Among 12 crystals that contain zirconium, one with a formation energy of -1.461 eV/atom, within 0.050 eV/atom, was sought. The formation energy was calculated for one candidate at a time with the unnamed plane-wave code at the PBE+D3(BJ) level. The candidates are listed below together with their volume per atom, taken from earlier calculations.

| candidate | structure | volume per atom (Å³) |
|---|---|---|
| ZrHf3Se3S5 | Cm | 22.78 |
| ZrTe5 | Cmcm | 32.21 |
| ZrS2 | CdI2 type | 21.81 |
| ZrCdBr2O2 | P4mm | 19.02 |
| ZrSnSe4 | P2/m | 25.18 |
| ZrW2MoTe8 | Pm | 24.99 |
| Zr2AlPd3Cl2 | I-4m2 | 19.92 |
| Zr2Hf3Se10 | P-3m1 | 24.33 |
| ZrHfTe2Se2 | C2/m | 26.70 |
| ZrHfTe2Se2 | P2/m | 26.62 |
| ZrHf2VTe8 | P-3m1 | 27.24 |
| Zr3Se4S2 | C2/m | 23.62 |

For crystals that contain zirconium, it was found earlier that the formation energy is mostly higher where the volume per atom is larger. This trend is used in selecting candidates.

The search was started with ZrHf3Se3S5. Its formation energy was found to be -1.551 eV/atom.

The value falls short of the target. Accordingly, Zr3Se4S2, whose volume per atom is larger at 23.62 Å³, was calculated next and yielded -1.454 eV/atom.

The target of -1.461 eV/atom is thus met within the tolerance, and the search is concluded after two runs.